## Which of the crystals that contain thallium meets a target volume per atom

Among 13 crystals that contain thallium, one with a volume per atom of 19.90 Å³, within 0.80 Å³, is sought. Each candidate gets a separate PBE calculation in VASP.

For guidance, the mean atomic mass of each candidate is given here.

| candidate | mean atomic mass (u) |
|---|---|
| GaTlTeSe (Fmmm) | 120.17 |
| TlCo2S2 (I4/mmm) | 77.27 |
| TlAgTeS (P1) | 117.98 |
| NdIn2Tl2Ni4 (P6_3/mmc) | 113.05 |
| EuTlSeS (R3m) | 116.84 |
| Tl3AsSe2S (Cm) | 125.44 |
| PrTl6Ni2Cu4 (Cmm2) | 133.75 |
| TlNiO3 (R3c) | 62.21 |
| Tl2CO (P3m1) | 109.19 |
| Cs3TlPb4Br12 (Pm) | 119.54 |
| Na3MnInTl (C222_1) | 73.85 |
| TlPbBr3 (Pnma) | 130.26 |
| Sr2TlAsI2 (P-6m2) | 118.06 |

The choice draws on earlier results for crystals that contain thallium: there, a higher mean atomic mass usually comes with a larger volume per atom.

1. For Cs3TlPb4Br12, the first candidate, the volume per atom comes out as 39.48 Å³.
2. Too high, so the search moves to a lower mean atomic mass and takes TlNiO3 (62.21 u), which yields 11.14 Å³.
3. Drawing a straight line through the two latest points gives a mean atomic mass near 79.93 u, so TlCo2S2 (77.27 u) is next. It gives 18.21 Å³.
4. The value falls short of the target, which points to a higher mean atomic mass. Tl2CO, with 109.19 u, gives 19.22 Å³.

That matches the target of 19.90 Å³, so this is the crystal sought. The search ends after four runs.